I want to know at which pressure the volume per atom of Mg2Si (antifluorite) comes to 19.95 Å³, within 0.08 Å³. To find out, I run PET-OMat-S calculations in UPET. The settings at which I am able to carry out runs are 0, 1.5, 3 and 4.5 GPa.

I begin at 0 GPa, which gives 21.50 Å³. My result is too high at this point. Since pressure lowers the volume per atom, the next setting should be 3 GPa. It gives 20.34 Å³. If I draw a straight line through the last two results, it meets the target near 4.0 GPa. I run the closest available setting, 4.5 GPa, and obtain 19.96 Å³. The result is close enough to the target, so I end the search after three runs.